## A search among crystals that contain fluorine for a chosen elastic constant C12

In this section I look among 9 crystals that contain fluorine for one whose elastic constant C12 is 54 GPa, to within 2 GPa. Each candidate was calculated in turn with LDA, using SIESTA 5.4.2. The following table summarises the volume per atom of each candidate, taken from calculations carried out earlier.

```
candidate         structure  volume per atom (Å³)
BaF2               fluorite                 18.60
RbMgF3     cubic perovskite                 12.62
Cd2HgF6               P-3m1                 12.82
Cs2CdPbF6             Fm-3m                 18.89
AlSnS2F              P4/mmm                 16.54
ZnCd2F6               P-3m1                 11.64
AlCdS2F              P4/mmm                 15.69
ZnTlF3     cubic perovskite                 13.24
MgCd2F6               P-3m1                 11.62
```

Among crystals that contain fluorine, a larger volume per atom has mostly gone together with a lower elastic constant C12 in earlier results, and I let this guide my choice.

A first calculation, for Cd2HgF6, gives 105 GPa. Too high. The next choice is therefore BaF2, with a larger volume per atom of 18.60 Å³. Its result is 55 GPa. I stop here, since this crystal meets the target of 54 GPa.